We want to find the pressure that brings the volume per atom of GeSnSb4Te8 (R-3m) to 28.1 Å³, give or take 0.1 Å³, using LDA in CP2K. Runs can be done at 0, 1.5, 3 and 4.5 GPa, but not at any setting in between or beyond.

Our starting point is 0 GPa, which gives 30.5 Å³. The current result is too high. Given that pressure lowers the volume per atom, the setting 3 GPa is the sensible next step, and it yields 28.8 Å³.

A straight line through the last two runs reaches the target at about 4.2 GPa. The nearest available setting is 4.5 GPa, which gives 28.1 Å³. This result is close enough, so no further runs are needed.